The elastic constant C11 of crystals with the half-Heusler structure and the search for a target value

Sought: a crystal among 13 crystals with the half-Heusler structure with an elastic constant C11 of 203.61 GPa, to within 8.00 GPa. Calculations use LDA in VASP, one candidate after another.

Each candidate's formation energy is known from earlier calculations and appears in the following table.

| candidate | formation energy (eV/atom) |
|---|---|
| LiPbBi | -0.125 |
| HfPtGe | -1.015 |
| MgInGe | -0.013 |
| AlAgGe | 0.103 |
| AlCuRh | -0.095 |
| LiCdN | -0.170 |
| HfRhBi | -0.675 |
| NiPdSi | -0.218 |
| LiZnN | -0.525 |
| MgCdGe | -0.126 |
| ZrPtGe | -1.046 |
| TiAlCu | -0.204 |
| AlCuAg | 0.082 |

Among crystals with the half-Heusler structure, a higher formation energy mostly goes with a lower elastic constant C11, according to earlier results. The choice of candidate follows this.

The first candidate is HfPtGe, and its elastic constant C11 comes out as 238.09 GPa. The result is too high. Next is HfRhBi, whose formation energy is higher at -0.675 eV/atom, and it gives 229.89 GPa. That lies above the target. Choosing a higher formation energy leads to LiZnN, at -0.525 eV/atom, which gives 314.96 GPa. With LiZnN, the result moves away from the target despite its formation energy. The rule of thumb is only a guide, and the search continues. Since the value is too high, MgInGe follows, with its higher formation energy of -0.013 eV/atom. The result is 50.04 GPa. A linear estimate puts the target near a formation energy of -0.310 eV/atom, so NiPdSi, the nearest remaining at -0.218 eV/atom, comes next. The result is 207.29 GPa. This crystal is the one that was looked for, so the search ends here.